At which strain along [11-20] under uniaxial stress does the mean nearest-neighbour distance of LiAg (P3m1) reach 2.761 Å, within 0.001 Å? Calculations with PBE in the unnamed plane-wave code answer this. We can compute the crystal only at 0, +1, +2 and +3 %.

A first calculation at 0 % yields 2.772 Å.

The search starts at an extreme setting, and the value there is too high. That leaves only one direction to go. Setting +1 % comes next and yields 2.770 Å.

That step helped but fell short, and the next run goes further, to +2 %, yielding 2.765 Å.

A straight line through the last two runs reaches the target at about +2.8 %. The nearest available setting is +3 %, and it gives 2.759 Å.

The target of 2.761 Å falls in the gap between neighbouring settings +2 % and +3 %, and both results miss it by more than the tolerance. The search therefore settles on the nearer one, +3 %, with 2.759 Å, and notes that a straight line between the two results meets the target at about +2.7 %.